For TiSiC2 (P-4m2), the biaxial strain in the (110) plane is sought that yields a strain normal to the plane of 1.4 %, with a tolerance of 0.3 %. Answers are obtained from PBEsol calculations carried out with Quantum ESPRESSO. The available runs are restricted to settings of -2, -1, +1 and +2 %.

The first run, at +2 %, gives -3.0 %. The value obtained so far is too low. Since a crystal that is stretched in a plane usually gets thinner across it, the next run used +1 %, which gave -1.5 %. From a linear estimate through the last two points, the target is expected near -0.9 %. We therefore run at -1 %, the closest available setting, and obtain 1.4 %. The result agrees with the target of 1.4 % within the tolerance, which concludes the search.

The table below lists each of the runs discussed, in the order of execution.

| strain (%) | normal strain (%) |
|---|---|
| 2 | -3.0 |
| 1 | -1.5 |
| -1 | 1.4 |